# Finding the pressure at which Mg2FeH6 (Fm-3m) attains a target width of the top valence band

To find the pressure that gives Mg2FeH6 (Fm-3m) a width of the top valence band of 1.06 eV within 0.02 eV, I ran a series of r2SCAN calculations with the unnamed plane-wave code. Only a fixed set of settings could be run, namely -2, -1, 0, 1.8, 4.2, 9, 18, 30, 45 and 60 GPa.

The starting point was 1.8 GPa, where the value came out as 0.75 eV.

The result lay below the target, and with only one run the direction was unclear. A run at 45 GPa gave 1.01 eV.

A straight line through the last two runs reaches the target at about 53.3 GPa. The nearest available setting is 60 GPa, and it gave 1.07 eV.

The target is met at 60 GPa, with 1.07 eV.

I list the runs here in the order in which they were performed.

```
pressure (GPa)  top valence band width (eV)
1.8                                    0.75
45                                     1.01
60                                     1.07
```